# Finding the strain along [0001] under uniaxial stress at which AlCuO2 (R-3m) reaches a target transverse strain

Calculations with PBEsol in GPAW are used to determine the strain along [0001] under uniaxial stress at which the transverse strain of AlCuO2 (R-3m) equals 0.532 %, within a tolerance of 0.050 %. The setup permits calculations at -2, -1, +1 and +2 %, and no other values can be chosen.

A first calculation is made at +2 %. The result is -0.459 %. It is known that a crystal that is stretched in one direction usually shrinks across it. With the present value too low, the search therefore continues with -1 %, and the result is 0.268 %. A linear estimate from the last two runs places the target near -2.1 %. We therefore run at -2 %, the closest setting available, and obtain 0.565 %. With this value the target of 0.532 % is met within the tolerance, and the search is finished.

The following table records each of the preceding runs, arranged in the order in which they were made.

<table>
<tr><th>strain (%)</th><th>transverse strain (%)</th></tr>
<tr><td>2</td><td>-0.459</td></tr>
<tr><td>-1</td><td>0.268</td></tr>
<tr><td>-2</td><td>0.565</td></tr>
</table>